### Determination of the strain along [001] under uniaxial stress at which Si3N4 (I-43d) attains a target volume per atom

The strain along [001] under uniaxial stress at which the volume per atom of Si3N4 (I-43d) reaches 9.65 Å³, within 0.01 Å³, was sought by calculations at the PBE level with VASP 6.6.1. Only the settings -3, -1.5, 0, +1.5 and +3 % can be used for the runs.

The starting point was 0 %, for which 9.75 Å³ was found. A value that is too high has been obtained up to this point. Since stretching a crystal usually gives it more volume, the setting -1.5 % is selected next, and the result is 9.71 Å³. A straight line through the last two runs reaches the target at about -3.8 %. The nearest available setting, -3 %, was used next and gave 9.65 Å³. This lies within the tolerance, and the search is ended.